Question: which of 8 crystals of space group R-3c that contain selenium has a formation energy of −0.25 eV/atom, within 0.03 eV/atom? The formation energy is calculated with PBE in VASP, one candidate at a time. Table: mean nearest-neighbour distance for each candidate, from earlier calculations.

```json
[
  {"candidate": "AlInSe3", "mean nearest-neighbour distance (Å)": 2.5848},
  {"candidate": "LuScSe3", "mean nearest-neighbour distance (Å)": 2.6085},
  {"candidate": "GaInSe3", "mean nearest-neighbour distance (Å)": 2.6035},
  {"candidate": "LaGaSe3", "mean nearest-neighbour distance (Å)": 2.6803},
  {"candidate": "Ag3BSe3", "mean nearest-neighbour distance (Å)": 2.2793},
  {"candidate": "ScInSe3", "mean nearest-neighbour distance (Å)": 2.6005},
  {"candidate": "LiBiSe3", "mean nearest-neighbour distance (Å)": 2.5544},
  {"candidate": "In2Se3", "mean nearest-neighbour distance (Å)": 2.7325}
]
```

The choice uses a trend from earlier results for crystals of space group R-3c that contain selenium: where the mean nearest-neighbour distance is larger, the formation energy is mostly lower.

Starting with AlInSe3, the calculation gives −0.51 eV/atom. Since the value is too low, the next candidate has a smaller mean nearest-neighbour distance: LiBiSe3, with 2.5544 Å. Result: −0.24 eV/atom. This is the crystal sought, and the search stops here after two runs.